**Finding the biaxial strain in the (001) plane that gives SiGe5N8 (Pm) a target minimum direct gap**

At which biaxial strain in the (001) plane does the minimum direct gap of SiGe5N8 (Pm) reach 2.586 eV, within 0.008 eV? Calculations with PBEsol in VASP 6.6.1 answer this. Calculations are available only at the following settings: -3.6, -2.4, -1.2 and 0 %.

Starting at 0 %, the run gives 2.489 eV.

Starting at an extreme setting gave a value below the target. The remaining candidates therefore all lie on one side, and −1.2 % is tried next. The result is 2.584 eV.

The search is complete, since the result now meets the target of 2.586 eV within the tolerance. It used two runs.